Sought: a crystal among 8 crystals that contain vanadium with a net spin moment per atom of 0.09 μB, to within 0.01 μB. Calculations use WC in SIESTA 5.4.2, one candidate after another. Geometries come from a prior relaxation with PBE+D3(BJ).

Earlier calculations supply the density of states near the Fermi level for all candidates, which are listed here.

<table>
<tr><th>candidate</th><th>structure</th><th>DOS within 0.2 eV of the Fermi level (states/eV per atom)</th></tr>
<tr><td>HfVSe2S2</td><td>P-3m1</td><td>0.38</td></tr>
<tr><td>VSnSe2S2</td><td>P-3m1</td><td>0.57</td></tr>
<tr><td>VWS4</td><td>P-6m2</td><td>0.38</td></tr>
<tr><td>VPtSe2S2</td><td>P-3m1</td><td>0.49</td></tr>
<tr><td>VPtSe4</td><td>P2/m</td><td>0.53</td></tr>
<tr><td>VMoS4</td><td>P-6m2</td><td>0.39</td></tr>
<tr><td>VPtS4</td><td>P2/m</td><td>0.43</td></tr>
<tr><td>V2AsPS6</td><td>Cm</td><td>0.51</td></tr>
</table>

Among crystals that contain vanadium, a higher density of states near the Fermi level mostly goes with a larger net spin moment per atom, according to earlier results. The choice of candidate follows this.

The first candidate is VSnSe2S2, and its net spin moment per atom comes out as 0.19 μB. That is too high, so a crystal with a lower density of states near the Fermi level comes next: VPtSe2S2, with 0.49 states/eV per atom. It gives 0.21 μB. VPtSe2S2 goes the wrong way, which shows that density of states near the Fermi level is not all that matters. The search continues from here. Since the value is too high, VMoS4 follows, with its lower density of states near the Fermi level of 0.39 states/eV per atom. The result is 0.09 μB. Its result matches the target of 0.09 μB within the tolerance, and the search stops after three runs.